For PdPtSe4 (P2_1/c), we need the biaxial strain in the (001) plane at which its mean nearest-neighbour distance comes to 2.4836 Å within 0.0020 Å. We find it with rev-vdW-DF2 runs in VASP 6.6.1. We can run at 0, +1, +2 and +3 % only.

The first run, at 0 %, gives 2.4482 Å.
The value so far is too low. Since stretching a crystal usually moves its atoms apart, the next run uses +2 %, which gives 2.4682 Å.
The linear estimate from the last two runs is about +3.5 %. At +3 %, the nearest setting available, the result is 2.4841 Å.
This lies within the tolerance of the target, so the search ends after three runs.

Below is every run from this study, in chronological order.

\begin{tabular}{lr}
\hline
strain (\%) & mean nearest-neighbour distance (Å) \\
\hline
0 & 2.4482 \\
2 & 2.4682 \\
3 & 2.4841 \\
\hline
\end{tabular}